### Share of N replaced by C as a handle on the mean nearest-neighbour distance of Ta2N (P-31m)

Here's the question: at which share of N replaced by C does the mean nearest-neighbour distance of Ta2N (P-31m) reach 2.169 Å, to within 0.001 Å? We answer it with MACE-MPA-0 calculations in MACE. Here the choice is fixed in advance: a run is possible at 0, 33.3, 66.7 and 100 % and at no other setting.

First we try 0 %, which gives 2.160 Å. Because the first run used an extreme setting and undershot, every remaining candidate lies on the same side. Next up is 66.7 %, and it comes out at 2.176 Å. A linear estimate from the last two runs points to about 38 %. Taking the nearest available setting, 33.3 %, we get 2.169 Å. And that does it. At 33.3 % the value is 2.169 Å, close enough to 2.169 Å, and it took three runs.